From a set of 13 crystals of two elements, a crystal with a transverse speed of sound of 2.5 km/s, within 0.1 km/s, is to be found by successive PBE calculations with SIESTA.

Below, the candidates are given with the volume per atom known from earlier calculations.

| candidate | structure | volume per atom (Å³) |
|---|---|---|
| TiAs | rock salt | 17.76 |
| In2Pt | antifluorite | 22.94 |
| AlN | wurtzite | 10.69 |
| SnS | rock salt | 25.42 |
| LaMg | CsCl type | 31.18 |
| BaI2 | fluorite | 48.37 |
| Ru3W | Cu3Au type | 14.42 |
| VN | rock salt | 8.78 |
| SnSe | rock salt | 28.37 |
| CuIr | WC type | 13.57 |
| NbZn3 | Cu3Au type | 15.06 |
| MoP | WC type | 14.63 |
| Ca3P4 | Fdd2 | 22.70 |

In previous results for crystals of two elements, the volume per atom and the transverse speed of sound tend to move in opposite directions, so a larger volume per atom is taken to indicate a lower transverse speed of sound when candidates are selected. BaI2 is calculated first and gives 1.3 km/s. As the result is too low, LaMg is calculated next, its volume per atom of 31.18 Å³ being smaller. It yields 2.3 km/s. Taking a straight line through the preceding two results, a volume per atom near 27.74 Å³ is predicted. Among the remaining crystals, SnSe (28.37 Å³) is nearest and yields 2.3 km/s. The result lies below the target, and the next candidate is therefore SnS, whose volume per atom is smaller at 25.42 Å³. A value of 2.5 km/s is obtained. The search ends with SnS, whose value of 2.5 km/s lies within the tolerance. Four runs were performed in total.